At which biaxial strain in the (001) plane does the minimum optical phonon frequency of AlGa2As3 (Imm2) reach 100.02 cm⁻¹, within 1.00 cm⁻¹? We answer this with PBE+D3(BJ) calculations in CP2K. We can only run the calculations at -1.6, -0.8, 0, +0.8 and +1.6 %.

At 0 %, the first result is 96.44 cm⁻¹. That is too low. One run does not show which way to go, so a second run follows at -1.6 %. It gives 85.15 cm⁻¹. A linear estimate based on the last two runs gives +0.51 %. Next is +0.8 %, the closest available setting, with a result of 100.07 cm⁻¹. This meets the target of 100.02 cm⁻¹ within the tolerance. The search is complete.

Below is the full list of runs, kept in the order in which they were done.

```
strain (%),min. optical phonon at Γ (cm⁻¹)
0,96.44
-1.6,85.15
0.8,100.07
```